**Finding the shear strain between [11-20] and [0001] at which AlSb (wurtzite) reaches a target mean nearest-neighbour distance**

The goal is a mean nearest-neighbour distance of 2.6725 Å for AlSb (wurtzite), within 0.0005 Å, by adjusting the shear strain between [11-20] and [0001]. The runs below were done with PET-MAD-S 1.6 in UPET. Only the following settings can be run: 0, +1.5, +3 and +4.5 %.

I started at 0 %, which gives 2.6752 Å. At an end of the range, the first value was too high. There is nothing further out to try, so the search steps inward to +3 %, where the value is 2.6688 Å.

A straight line through the last two runs reaches the target at about +1.3 %. The nearest available setting is +1.5 %, which gives 2.6724 Å. That is within tolerance of the target, so the search stops here.